Suppose we want a crystal with a formation energy of -0.81 eV/atom, give or take 0.03 eV/atom, among 10 crystals of space group Cm. We calculate the formation energy of the candidates one by one with PET-OMat-S+D3(BJ), using UPET 0.3.1.

We begin with what earlier calculations tell us: the volume per atom of every candidate, shown in the table below.

```
candidate   volume per atom (Å³)
As4P3I3                     25.4
YSc2GaN4                    11.7
AlGa2P2N                    16.8
BiSb3Te5Se                  31.3
AlGaInSb3                   30.9
GaInSeS                     23.8
WSeS                        18.8
SiGeSnN4                    10.5
GaInAs2                     25.7
W5Se4S6                     18.6
```

For crystals of space group Cm, earlier results show that the volume per atom and the formation energy mostly rise together, so that a larger volume per atom goes with a higher formation energy. We used this trend to pick the next candidate.

We begin the search with WSeS and obtain a formation energy of -0.75 eV/atom. The result is above the target. Following the rule of thumb, we turn to a smaller volume per atom and try W5Se4S6 (18.6 Å³), which gives -0.79 eV/atom. So this is the crystal that was sought, and the search ends at this point.